## Finding the biaxial strain in its plane that gives BiSbTe2S (single layer) a chosen mean nearest-neighbour distance

The goal here is to find the biaxial strain in its plane at which BiSbTe2S (single layer) has a mean nearest-neighbour distance of 2.9757 Å, within 0.0008 Å. We answer this with PBE, using VASP. The runs can only be made at the following settings: -1, -0.5, 0, +0.5 and +1 %.

The first run, at +1 %, gives 2.9878 Å. To correct a value that is too high, we use the fact that stretching a crystal usually moves its atoms apart. This leads to +0.5 %, and the run gives 2.9837 Å. The last two runs define a straight line, which crosses the target at about −0.48 %. At −0.5 %, the nearest available setting, the result is 2.9758 Å. With this result close enough to 2.9757 Å, the search ends after three runs.